Finding the strain along [0001] under uniaxial stress that gives CaSnO3 (R-3) the wanted volume per atom

The question here is what strain along [0001] under uniaxial stress brings the volume per atom of CaSnO3 (R-3) to 13.795 Å³, to within 0.008 Å³. Calculations with rev-vdW-DF2 in CP2K 2026.2 answer it. Calculations were possible at -0.5, 0, +0.5 and +1 %, and at no other settings.

First run at 0 %: 13.779 Å³. Stretching a crystal usually gives it more volume. Given that the value is too low, +1 % is the sensible next setting, and it gives 13.858 Å³. The results at 0 % and +1 % bracket the target. The run at +0.5 %, which lies between them, gives 13.818 Å³. Neither 0 % nor +0.5 % gets within the tolerance, although the target of 13.795 Å³ lies between their results and the two settings are neighbours. Closest result: 13.779 Å³, from 0 %. By linear interpolation the target corresponds to about +0.21 %.